For Zr2HfGeO8 (P1), the question was which strain along [100] under uniaxial stress would bring the density to 6.76 g/cm³, within 0.01 g/cm³. Runs with PBE in Quantum ESPRESSO were made to settle it. Runs could be carried out only at -1.5, -0.75, 0, +0.75 and +1.5 %, so the search was restricted to these settings.

We began at 0 % and obtained 6.73 g/cm³.

Given a value that was too low, and given that stretching a crystal usually lowers its density, the search moved to -0.75 %. The calculation returned 6.76 g/cm³. With the result inside the tolerance around the target of 6.76 g/cm³, the search finished after two runs.